Target: minimum direct gap of BaCdAs2O7 (P-1) equal to 2.711 eV within 0.006 eV, varying biaxial strain in the (001) plane. Method PBE, code VASP 6.6.1. Geometries come from an earlier relaxation with PBEsol. There are no runs outside -1.5, 0, +1.5 and +3 %, so intermediate settings cannot be checked.

A first run at −1.5 % yields 2.767 eV. Result of the first run is too high, and it was taken at the outermost setting. The search therefore continues on the only side left, with 0 %, giving 2.746 eV. Fitting a line through the last two results puts the target near +2.5 %. I ran the nearest setting, +3 %: 2.649 eV. From a linear estimate the target lies at about +1.1 %, so next is +1.5 %, the closest available. It gives 2.707 eV. This is on target: 2.707 eV at +1.5 %. Total: four runs.